Task: find the strain along [110] under uniaxial stress at which the mean nearest-neighbour distance of RhRe (P4/mmm) reaches 2.7084 Å, within 0.0010 Å. Calculations use PBE in Quantum ESPRESSO 7.5. The run grid is fixed at -1, 0, +1 and +2 %. Points between these settings cannot be run.

The first run is at 0 %. It gives 2.6945 Å. Current result: too low. From physics, stretching a crystal usually moves its atoms apart. So the search moves to +1 %. Result: 2.7018 Å. A linear estimate puts the target near +1.9 %. The run at +2 %, the nearest available, gives 2.7089 Å. That meets the target. +2 % gives 2.7089 Å. The search took three runs.